We have 16 crystals that contain manganese and want one with a Debye temperature of 149 K, give or take 10 K. The Debye temperature is obtained from PET-OMat-S calculations in UPET, for one candidate after another.

For reference, the table below lists the volume per atom of every candidate, taken from earlier calculations.

| candidate | structure | volume per atom (Å³) |
|---|---|---|
| Ca2Mn2N | P4/mmm | 19.3 |
| MnFe2Co7 | P3m1 | 10.7 |
| MnW3 | R-3m | 15.2 |
| LiMn2CuO4 | P-1 | 12.1 |
| Mn6GaSn | P-6m2 | 13.2 |
| MnFe3 | Cmmm | 11.3 |
| MnCuTe2 | P-3m1 | 21.9 |
| MnCr3Co4Ge4 | C2/m | 12.2 |
| MnPtTe2 | P-3m1 | 22.2 |
| MnFeNi2 | P4mm | 11.1 |
| MnAlNiPd | P4mm | 13.5 |
| Mn2AlP | P2_1 | 12.2 |
| MnCoNi | I4mm | 10.6 |
| MnPtSb | P-43m | 20.7 |
| MnFe2Ni2Pd3 | Amm2 | 13.4 |
| CaMnSeS | R3m | 21.7 |

The choice is guided by what earlier results show for crystals that contain manganese, namely that a larger volume per atom mostly comes with a lower Debye temperature. The first candidate is MnFe2Co7, with a Debye temperature of 444 K. The value exceeds the target, so we turn to a crystal with a larger volume per atom. For CaMnSeS, at 21.7 Å³, the result is 322 K. That is too high, so next we take a crystal with a larger volume per atom: MnPtTe2, whose volume per atom is 22.2 Å³. It gives 148 K. That matches 149 K within the tolerance, so this crystal is the one sought, found after three runs.